Here the question is at which biaxial strain in the (001) plane the density of CrMo2N3 (Cmc2_1) comes to 8.31 g/cm³ (within 0.02 g/cm³). Calculations with r2SCAN in the unnamed plane-wave code provide the answer. Runs are available at -1.2, 0, +1.2 and +2.4 % and at no other settings.

Beginning at -1.2 %, we find 8.57 g/cm³. The value so far is too high. Since stretching a crystal usually lowers its density, the next run moved to 0 %, which gave 8.43 g/cm³.

The linear estimate based on the last two runs is about +1.0 %. Running at +1.2 %, the nearest setting on offer, gives 8.30 g/cm³. The result falls within the tolerance, so this setting is the one we keep.